We want to find the biaxial strain in the (010) plane at which Mo2SeS3 (Pmn2_1) has a band gap of 1.06 eV, within 0.03 eV. To find it, we use calculations with HSE06@PBE, carried out in GPAW 26.7.0. Before these calculations, the structures had been relaxed with another method, PBE+D3(BJ). Calculations are available only at the following settings: -3, -1.5, 0, +1.5 and +3 %.

Our starting point is 0 %, which gives 1.23 eV. This lies above the target. To learn which way the value moves, we add a run at +3 %, and it gives 0.77 eV. A linear estimate from the last two runs puts the target at about +1.1 %. The nearest setting we can use is +1.5 %, and it gives 1.05 eV. This lies close enough to the target, and we stop here.